# Finding a crystal with a specified ionisation energy among films that contain nitrogen

For 10 films that contain nitrogen, the aim is to find one with an ionisation energy of 5.37 eV (tolerance 0.10 eV). The ionisation energy was obtained one candidate at a time, using PBEsol in GPAW 26.7.0. Structural relaxation was done separately with PBE, and the relaxed structures were used as input. Earlier calculations provide band gap for all candidates, as summarised below.

| candidate | crystal structure | film | band gap (eV) |
|---|---|---|---|
| LiNO2(100) | Imm2 | 9.9 Å | 2.574 |
| Ga3InN4(10-10) | – | 11 Å, In at the surface | 0.423 |
| ScAlInN3(100) | – | 10 Å, Sc at the surface | 1.426 |
| Ga2PN(11-20) | P3m1 | 3.6 Å | 2.264 |
| Si2N2O(010) | Cmc2_1 | 8.3 Å | 2.959 |
| B2PN(11-20) | R3m | 5.8 Å | 1.114 |
| AlGaAsN(11-20) | R3m | 7.2 Å | 0.390 |
| Ga3AlN4(10-10) | – | 11 Å, Al at the surface | 1.650 |
| AlGaPN(11-20) | R3m | 3.5 Å | 2.391 |
| LiYNCl(11-20) | R3m | 3.5 Å | 2.069 |

For films that contain nitrogen, earlier results show that a larger band gap mostly goes with a higher ionisation energy. This was used to guide the choice. A first calculation for LiYNCl(11-20) yields 3.70 eV. Too low a value is obtained, so the search moves to a larger band gap. Si2N2O(010), at 2.959 eV, gives 6.58 eV. The linear estimate based on the last two points gives a band gap of about 2.585 eV. Among the candidates not yet calculated, LiNO2(100) is closest at 2.574 eV. It gives 6.15 eV. To bring the result down, Ga2PN(11-20) was tried, having a smaller band gap of 2.264 eV. It gives 5.42 eV. The search therefore stops here, since this is the crystal that was sought.